Searching crystals of space group R3 that contain oxygen for a given band gap

This page records a search among 13 crystals of space group R3 that contain oxygen for a band gap of 3.55 eV (tolerance 0.05 eV). Each candidate was calculated individually with WC as implemented in GPAW.

The formation energy of each candidate is known from earlier calculations and is listed in the table below.

<table>
<tr><th>candidate</th><th>formation energy (eV/atom)</th></tr>
<tr><td>ScGa2InO6</td><td>-2.230</td></tr>
<tr><td>HfZn2SnO6</td><td>-2.075</td></tr>
<tr><td>Li2NbBiO6</td><td>-1.939</td></tr>
<tr><td>YGa2InO6</td><td>-2.209</td></tr>
<tr><td>ScAlGa2O6</td><td>-2.602</td></tr>
<tr><td>ScAlGaInO6</td><td>-2.520</td></tr>
<tr><td>ScAl2InO6</td><td>-2.813</td></tr>
<tr><td>Na2TaNbO6</td><td>-2.636</td></tr>
<tr><td>Li2NbVO6</td><td>-2.467</td></tr>
<tr><td>ScGa3O6</td><td>-2.317</td></tr>
<tr><td>ScIn3O6</td><td>-2.106</td></tr>
<tr><td>ScGaIn2O6</td><td>-2.163</td></tr>
<tr><td>HfZn2GeO6</td><td>-2.119</td></tr>
</table>

For crystals of space group R3 that contain oxygen, earlier results indicate that the band gap is mostly smaller where the formation energy is higher. The choice of candidates follows this tendency. A first calculation on ScGa2InO6 yields 2.73 eV. To raise the result, a candidate with a lower formation energy is needed. ScAlGa2O6, at -2.602 eV/atom, gives 3.56 eV. Since the value is within the tolerance, this crystal is identified as the one sought, and no further candidates need to be examined.